We search 10 films that contain oxygen for an ionisation energy of 6.0 eV. The tolerance is 0.1 eV. Candidates are calculated one at a time with LDA in the unnamed code. The mean nearest-neighbour distance of every candidate is known from earlier calculations. Here they are.

```json
[
  {"candidate": "CaMoO4(001)", "crystal structure": "I4_1/a", "film": "8.3 Å", "mean nearest-neighbour distance (Å)": 1.858},
  {"candidate": "LaYO3(001)", "crystal structure": "C2/m", "film": "11.4 Å", "mean nearest-neighbour distance (Å)": 2.246},
  {"candidate": "Li2SiO3(110)", "crystal structure": "Cmc2_1", "film": "4.6 Å", "mean nearest-neighbour distance (Å)": 1.655},
  {"candidate": "LuTaO4(010)", "crystal structure": "Pc", "film": "10.1 Å", "mean nearest-neighbour distance (Å)": 1.956},
  {"candidate": "MgV2O6(110)", "crystal structure": "C2/m", "film": "12.7 Å", "mean nearest-neighbour distance (Å)": 1.727},
  {"candidate": "SiO2(001)", "crystal structure": "rutile", "film": "5.3 Å", "mean nearest-neighbour distance (Å)": 1.658},
  {"candidate": "GeO2(0001)", "crystal structure": "P3_121", "film": "11.2 Å", "mean nearest-neighbour distance (Å)": 1.735},
  {"candidate": "Ga2O3(001)", "crystal structure": "C2/m", "film": "5.6 Å", "mean nearest-neighbour distance (Å)": 1.812},
  {"candidate": "ScInCdO4(11-20)", "crystal structure": "R3m", "film": "8.5 Å", "mean nearest-neighbour distance (Å)": 2.056},
  {"candidate": "MnO2(100)", "crystal structure": "Pnma", "film": "4.5 Å", "mean nearest-neighbour distance (Å)": 1.783}
]
```

We know something from earlier results. In films that contain oxygen, the ionisation energy is mostly lower when the mean nearest-neighbour distance is larger. The search uses this. The search begins with LuTaO4(010), which gives 7.6 eV. We are above the target. We pick a crystal with a larger mean nearest-neighbour distance. That is LaYO3(001), with 2.246 Å, and it gives 5.3 eV. We are below the target. We pick a crystal with a smaller mean nearest-neighbour distance. That is ScInCdO4(11-20), with 2.056 Å, and it gives 5.8 eV. The search ends here without a match. From the results so far and the rule that guided the search, the wanted crystal should have a mean nearest-neighbour distance between 1.956 Å and 2.056 Å. None of the untried candidates has a mean nearest-neighbour distance in that range. The closest result was that of ScInCdO4(11-20), at 5.8 eV.